## Screening crystals of space group Fm-3m by their maximum zone-centre phonon frequency without LO shift

This section shows how to search a set of 13 crystals of space group Fm-3m for a maximum zone-centre phonon frequency without LO shift of 461.81 cm⁻¹, within 20.00 cm⁻¹. The maximum zone-centre phonon frequency without LO shift of each candidate is calculated in turn with PBEsol in VASP 6.6.1. Before we begin, it is helpful to see the mean nearest-neighbour distance of each candidate. The values in the table come from earlier calculations.

| candidate | mean nearest-neighbour distance (Å) |
|---|---|
| K2GaAgF6 | 2.1707 |
| Sr2ZrSnO6 | 2.2124 |
| NaSr2BrO6 | 2.0285 |
| K3As | 3.4782 |
| Ba2ZrGeO6 | 2.1331 |
| Cs2AlAgF6 | 2.1493 |
| Ba2TiNbO6 | 2.1808 |
| CsLiTa2O6 | 2.1775 |
| Sr2YFeO6 | 2.0704 |
| Ba2HfTiS6 | 2.6023 |
| Cs2GeF6 | 2.1242 |
| Cs2NaLuCl6 | 2.8127 |
| Fe3Pd | 2.5246 |

Among crystals of space group Fm-3m, a larger mean nearest-neighbour distance has mostly gone together with a lower maximum zone-centre phonon frequency without LO shift in earlier results. This helps us decide which candidate to try next. Our starting candidate is Ba2ZrGeO6, whose maximum zone-centre phonon frequency without LO shift is found to be 749.20 cm⁻¹. The result lies above the target. We therefore turn to Ba2HfTiS6, which has a larger mean nearest-neighbour distance of 2.6023 Å, and obtain 451.78 cm⁻¹. Since the value lies within the tolerance, this is the crystal we set out to find. In total the search required two runs.